This search looks for the share of Li replaced by Mg at which the density of Li (bcc) comes to 0.562 g/cm³, within 0.060 g/cm³, using PBE in Quantum ESPRESSO. For this question, the workflow performs runs at 0, 12.5, 62.5, 87.5 and 100 % and at no intermediate setting.

The search begins at 100 %, with a result of 1.764 g/cm³. The first run uses a setting at the end of the available range and gives a value that is too high. Only settings on one side remain, so the next run uses 87.5 %, which gives 1.645 g/cm³. The result moves toward the target but falls short, so we continue to 12.5 % and obtain 0.748 g/cm³. The last step moved in the right direction but not far enough, so the next run goes further, to 0 %. It gives 0.568 g/cm³. The result matches the target of 0.562 g/cm³ within the tolerance, and the search stops after four runs.